Finding the pressure at which InPd (CsCl type) reaches a given lattice parameter a

At which pressure does the lattice parameter a of InPd (CsCl type) come to 3.181 Å, to within 0.003 Å? We answer this question with PBEsol calculations in GPAW. Runs may be carried out at 0, 2.5, 5, 7.5 and 10 GPa, and at no other settings.

The calculation at 2.5 GPa, our starting point, gives 3.227 Å.

As the value found so far is too high and pressure usually shortens the lattice parameters, the search continues with 5 GPa. The result at this setting is 3.210 Å.

From a linear estimate based on the last two runs, the target should be reached at about 9.3 GPa. The run at 10 GPa, the nearest possible setting, gives 3.180 Å.

This agrees with the target within the tolerance, and the search concludes.